From a set of 13 crystals that contain platinum, a crystal with a bulk modulus of 218 GPa (tolerance 7 GPa) is sought. The calculations are carried out with PBEsol in the unnamed plane-wave code, for one candidate at a time. For each candidate, the formation energy is available from earlier work and appears in the table below.

| candidate | formation energy (eV/atom) |
|---|---|
| NiPt3Si4 (Pm) | −0.70 |
| Al4CuPt (R-3m) | −0.53 |
| AlCuPt (P3m1) | −0.34 |
| PdPtSi2 (P2_1/m) | −0.69 |
| MnCo5Pt2 (I4/mmm) | −0.04 |
| NiPtMo2 (Pmm2) | −0.19 |
| Al4Ni3Pt (Cmmm) | −0.74 |
| Al3NiPt (P3m1) | −0.80 |
| PtIrWMo (Pmm2) | −0.34 |
| Cr2Pd5Pt (I4/mmm) | −0.09 |
| Zr4PdPt3Ge4 (P-43m) | −0.98 |
| Ti4Pd3PtGe4 (P-43m) | −0.72 |
| La4Pt4Bi3Sb (P-43m) | −1.05 |

In earlier results for crystals that contain platinum, those with a higher formation energy have, for the most part, a higher bulk modulus. The selection of candidates takes this into account.

The initial calculation, for NiPt3Si4, returns 194 GPa.

With the value too low, PdPtSi2 is chosen next for its higher formation energy of −0.69 eV/atom. The calculation returns 183 GPa.

With PdPtSi2, the value departs from the target rather than approaching it, so the formation energy cannot be the sole guide. The search is continued. With the value too low, AlCuPt is chosen next for its higher formation energy of −0.34 eV/atom. The calculation returns 171 GPa.

Contrary to expectation, AlCuPt gives a value further from the target. The formation energy is evidently not the only factor, and the search proceeds. With the value too low, Cr2Pd5Pt is chosen next for its higher formation energy of −0.09 eV/atom. The calculation returns 208 GPa.

This lies below the target. With its higher formation energy of −0.04 eV/atom, MnCo5Pt2 is calculated next and gives 214 GPa.

This crystal therefore meets the target of 218 GPa within the tolerance and is the one sought.